**Solution sheet: biaxial strain in the (11-20) plane and the strain normal to the plane of Ga7Sb3P4 (R3m)**

We look for the biaxial strain in the (11-20) plane that brings the strain normal to the plane of Ga7Sb3P4 (R3m) to -0.36 %. A deviation of 0.09 % is allowed. The method is PBEsol, in VASP. We can run the calculation at -1.5, -0.75, +0.75 and +1.5 % only.

The first run is at -0.75 %. It gives 0.45 %. The value so far is too high. We know that a crystal that is stretched in a plane usually gets thinner across it. So the next setting is +0.75 %. It gives -0.41 %. The result is close enough to -0.36 %. The search ends after two runs. By interpolation, the exact value of -0.36 % lies at about +0.663 %.